In this protocol the biaxial strain in the (0001) plane is varied until the minimum direct gap of LaGaO3 (R-3c), calculated with r2SCAN in the unnamed plane-wave code, matches 4.274 eV within 0.040 eV. Runs are available at 0, +1.2, +2.4 and +3.6 % and at no other setting.

The search opens with a run at 0 %, which gives 4.587 eV. With the first run placed at the outermost setting and its result above the target, every remaining candidate lies on one side. The next step is +2.4 %, and it gives 3.991 eV. Fitting a straight line to the last two results suggests a setting of about +1.3 %. The run at +1.2 %, which is closest to this estimate, gives 4.287 eV. Since this falls inside the tolerance, the search ends, after three runs in total.